Which biaxial strain in the (001) plane gives AlGaB2N4 (Cm) a volume per atom of 8.40 Å³, within 0.03 Å³? Calculations with PBEsol in VASP settle this. Only -2.4, -1.2, 0, +1.2 and +2.4 % are available as settings for the runs.

We start at 0 % and get 8.26 Å³. So far the result is too low. We know that stretching a crystal usually gives it more volume, so the next run uses +2.4 % and gives 8.55 Å³. A straight line through the last two points meets the target at roughly +1.2 %. At +1.2 %, the nearest setting, we get 8.41 Å³. That is close enough to the target of 8.40 Å³, and the search ends.